## Searching crystals that contain antimony for a target entropy at 298 K

Among 16 crystals that contain antimony, we look for an entropy at 298 K of 36.89 J/(K·mol of atoms) within 0.60 J/(K·mol of atoms). Candidates are run one after another with PBEsol in Quantum ESPRESSO 7.5. Known values of the volume per atom, taken from earlier calculations, are given for all candidates in the table.

\begin{tabular}{lr}
\hline
candidate & volume per atom (Å³) \\
\hline
SrZnSbF (P4/nmm) & 21.076 \\
Sc2SbP (P4/mmm) & 21.363 \\
La2SbP (P4/mmm) & 30.266 \\
YScSb2 (P4/mmm) & 26.640 \\
In2SbAs (P-4m2) & 31.304 \\
Ta3Sb (Pm-3n) & 17.978 \\
Ga2SbAs (P-4m2) & 25.567 \\
MgNiSb (half-Heusler) & 18.094 \\
Ga2SbP (P-4m2) & 24.067 \\
Mg4Ag4Sb3As (P-43m) & 21.918 \\
Mg6SbAs3 (Cm) & 22.231 \\
Ba2SbCl (R-3m) & 38.226 \\
Al3SbAsP (Cm) & 23.866 \\
Li3Sb (Fm-3m) & 17.036 \\
B3Sb2As (Imm2) & 16.364 \\
Y2SbP (P4/mmm) & 25.398 \\
\hline
\end{tabular}

Among crystals that contain antimony, a larger volume per atom has mostly gone with a higher entropy at 298 K in earlier results, and the search uses this as a guide.

A first run on MgNiSb yields 31.64 J/(K·mol of atoms).

With the result too low, we turn to Mg6SbAs3, which has a larger volume per atom (22.231 Å³). Result: 33.79 J/(K·mol of atoms).

A linear estimate based on the last two results gives a volume per atom of about 28.196 Å³. Of the remaining crystals, YScSb2 is closest at 26.640 Å³, and its result is 37.43 J/(K·mol of atoms).

This crystal is the one sought, so the search ends after three runs.